You wanted to know which of the 10 crystals of space group P3m1 that contain sulfur has a band gap of 0.42 eV, within 0.04 eV. Since the band gap has to be calculated for one candidate at a time, I ran them one after another with LDA (VWN) in FLEUR MaX-R8.1. For the structures, I took the ones previously relaxed with PBE.

The mean atomic mass, which did not need calculating, is given for each candidate in the table below.

| candidate | mean atomic mass (u) |
|---|---|
| Zn2SeS | 60.45 |
| Zn5PbS6 | 60.54 |
| ZnCd3Se2S2 | 78.08 |
| Zn5SnS6 | 53.16 |
| Cd2SeS | 83.96 |
| LiGaSeS | 46.92 |
| Zn5CdS6 | 52.64 |
| Hg2SeS | 128.05 |
| Mg2SeS | 39.91 |
| Cd3SnSe2S2 | 84.75 |

For crystals of space group P3m1 that contain sulfur, earlier results show the mean atomic mass and band gap mostly move in opposite directions: where the mean atomic mass is higher, the band gap is mostly smaller. That guided the choice.

The search began with Zn5PbS6, at 0.61 eV.

Being too high, the result pointed to a crystal with a higher mean atomic mass. That was ZnCd3Se2S2, at 78.08 u, with a result of 0.47 eV.

A linear estimate from the last two results gives a mean atomic mass of roughly 84.34 u, so I took Cd2SeS, the nearest of those left at 83.96 u, and got 0.40 eV.

That matches 0.42 eV, so this crystal is the one the search was after.